Which of 11 films that contain selenium has an electron affinity of 4.60 eV, to within 0.08 eV? Calculations with SCAN in VASP, one candidate at a time, answer this. Before these calculations, all structures had been relaxed using r2SCAN.

We already have the band gaps of all the candidates from earlier work:

\begin{tabular}{lrrr}
\hline
candidate & crystal structure & film & band gap (eV) \\
\hline
Cd3SeS2(100) & Imm2 & 8.4 Å & 1.9 \\
Cd2TeSe(11-20) & P3m1 & 8.9 Å & 1.8 \\
MgSe(001) & rock salt & 5.4 Å & 3.0 \\
InAgSe2(110) & I-42d & 10.7 Å & 1.3 \\
Ag4TeSe(010) & Pc & 8.7 Å & 0.7 \\
PbSe(001) & rock salt & 15.4 Å & 0.9 \\
HgSe(11-20) & wurtzite & 8.9 Å & 1.0 \\
ZrSeS(110) & Imma & 10.7 Å & 0.9 \\
TlCuSe2(110) & I-42d & 8.3 Å & 0.3 \\
BaSe(110) & rock salt & 13.9 Å & 2.1 \\
LiInSe2(010) & Pna2\_1 & 12.6 Å & 2.2 \\
\hline
\end{tabular}

Previous results for films that contain selenium point to a trend: a larger band gap mostly comes with a smaller electron affinity. The search follows this trend. For Cd3SeS2(100), the first candidate, the calculated electron affinity is 4.26 eV. The value falls short of the target, which points to a smaller band gap. The next candidate is Cd2TeSe(11-20), with 1.8 eV, giving 4.01 eV. Contrary to the rule of thumb, Cd2TeSe(11-20) takes us further from the target. The band gap evidently does not decide everything, and we carry on. Since the value is too low, a crystal with a smaller band gap comes next. That is InAgSe2(110), at 1.3 eV, and it yields 4.61 eV. This crystal is the one sought, which ends the search after three runs.